This study seeks the biaxial strain in the (001) plane that brings the volume per atom of AlAs (rock salt) to 17.3 Å³, within 0.1 Å³, by means of PBEsol calculations with VASP. Calculations could be carried out only at -3, -1.5, 0, +1.5 and +3 %.

The search starts at 0 % and returns 18.1 Å³.

The value obtained so far is too high. Since stretching a crystal usually gives it more volume, the next run used -3 %, which gave 17.3 Å³.

This falls within the tolerance, and the search is accordingly concluded.